The question was which of 13 films with (010) faces that contain molybdenum had a surface energy of 2.7 J/m², within 0.1 J/m². The surface energy was calculated with PBEsol in Quantum ESPRESSO 7.5, one candidate at a time. Earlier calculations had already given the mean nearest-neighbour distance for every candidate. These values are collected below.

| candidate | crystal structure | film | mean nearest-neighbour distance (Å) |
|---|---|---|---|
| TiMo3CN(010) | Imm2 | 4.2 Å | 2.083 |
| WMoSi3Ge(010) | Amm2 | 6.8 Å | 2.541 |
| WMo4(010) | Fmmm | 8.9 Å | 2.649 |
| NbMo5(010) | Cmmm | 6.7 Å | 2.668 |
| TiMo2(010) | P2_1/m | 4.4 Å | 2.507 |
| TaNbW2Mo2(010) | Amm2 | 4.5 Å | 2.599 |
| Ti3MoN2(010) | Imm2 | 8.3 Å | 2.005 |
| TaWMo(010) | Amm2 | 4.5 Å | 2.614 |
| TiMoSi2(010) | P2_1/m | 6.0 Å | 2.434 |
| WMo2(010) | Fmmm | 6.7 Å | 2.656 |
| W3MoSi8(010) | Immm | 7.8 Å | 2.536 |
| TiMo3N2(010) | Imm2 | 8.4 Å | 2.046 |
| NbW2Mo2(010) | Fmm2 | 4.5 Å | 2.558 |

Among films with (010) faces that contain molybdenum, a larger mean nearest-neighbour distance had mostly gone with a higher surface energy in earlier results. The choice of candidates followed this trend.

The search began with Ti3MoN2(010), which gave 2.1 J/m².

Since the result was too low, the search moved to TiMoSi2(010), a crystal with a larger mean nearest-neighbour distance of 2.434 Å. Its value was 2.2 J/m².

This was too low, so a crystal with a larger mean nearest-neighbour distance was taken next: NbMo5(010), whose mean nearest-neighbour distance was 2.668 Å. It gave 3.1 J/m².

A linear estimate from the last two results placed the target near a mean nearest-neighbour distance of 2.564 Å. The closest remaining candidate was NbW2Mo2(010), with 2.558 Å, which gave 3.1 J/m².

The result exceeded the target, and a candidate with a smaller mean nearest-neighbour distance was chosen, TiMo2(010) at 2.507 Å. This gave 2.7 J/m².

With this, the crystal in question had been found, and the search concluded.